Which of 11 crystals that contain scandium has a mean nearest-neighbour distance of 2.67 Å, within 0.03 Å? We calculate the mean nearest-neighbour distance one candidate at a time with PBE in VASP. Already known for all candidates is the mean atomic mass, shown below.

```
candidate	structure	mean atomic mass (u)
LuScO3	R3	53.58
Sc3AlInN5	Imm2	34.67
LaSc4Al2N7	I4mm	33.62
Sc2Al3BiO9	Cmmm	34.92
Sc3AlGa2N6	P3m1	32.11
YSc6AlN8	Fm-3m	31.11
Sr2ScTaO6	Amm2	49.71
ScH2	fluorite	15.66
ScGa2Ru	Heusler	71.37
ScNbO4	Cmc2_1	33.64
NaScBi2As2	Pmm2	105.96
```

For crystals that contain scandium, earlier results link a higher mean atomic mass mostly to a larger mean nearest-neighbour distance. This guides the selection.

We start with ScH2, whose mean nearest-neighbour distance comes out as 2.07 Å. This is too low, so a crystal with a higher mean atomic mass follows: LuScO3 (53.58 u), giving 2.11 Å. The value is too low. NaScBi2As2, with a higher mean atomic mass (105.96 u), gives 2.91 Å. The result exceeds the target. Next is ScGa2Ru, with a lower mean atomic mass of 71.37 u, which yields 2.73 Å. The search ends without a match. The results so far and the guiding rule place the wanted mean atomic mass between 53.58 u and 71.37 u, but no untried candidate falls in this interval. The closest result is that of ScGa2Ru, at 2.73 Å.